We searched for the share of Bi replaced by Sb that brought the band gap of Ba2ZnBi2 (Ibam) to 0.276 eV, within 0.010 eV, using PBE calculations in Quantum ESPRESSO 7.5. Runs could be carried out only at 0, 25, 50, 75 and 100 %.

A first run was made at 50 %. It gave 0.250 eV. This came out too low, but one run alone did not show the direction, so a second run followed at 100 %, giving 0.357 eV.

Because the runs at 50 % and 100 % lay on either side of the target, the calculation was repeated at 75 %, between them, giving 0.305 eV. The search ended without a match. Between 50 % and 75 %, which are neighbours among the available settings, the result crossed 0.276 eV, yet neither value was close enough. Of the two, 50 % was closer with 0.250 eV. Interpolating linearly gave an estimate of about 62 %.